### Finding a crystal with a chosen formation energy among crystals of space group R-3m that contain bismuth

Which of these 8 crystals of space group R-3m that contain bismuth has a formation energy of -0.360 eV/atom, to within 0.040 eV/atom? To find out, we calculate the formation energy for one candidate at a time, using WC in SIESTA.

For each candidate, the mean nearest-neighbour distance is already known from earlier calculations. The table that follows lists them.

```
candidate,mean nearest-neighbour distance (Å)
Sr3Bi2O8,2.115
KBiO2,2.524
NaBiO2,2.458
K4CdBi2,3.244
GaInBi2,3.004
RbBiO2,2.558
LiBiO2,2.367
Bi4Se3,2.976
```

Let us use what is already known about crystals of space group R-3m that contain bismuth. For these crystals, earlier results show that a larger mean nearest-neighbour distance mostly comes with a higher formation energy, and this helps us decide which candidate to try.

We start with RbBiO2, whose formation energy comes out as -1.390 eV/atom.

Too low. So the next pick has a larger mean nearest-neighbour distance. K4CdBi2, with 3.244 Å, gives -0.381 eV/atom.

Because this result is within the tolerance, this crystal is the one we were looking for.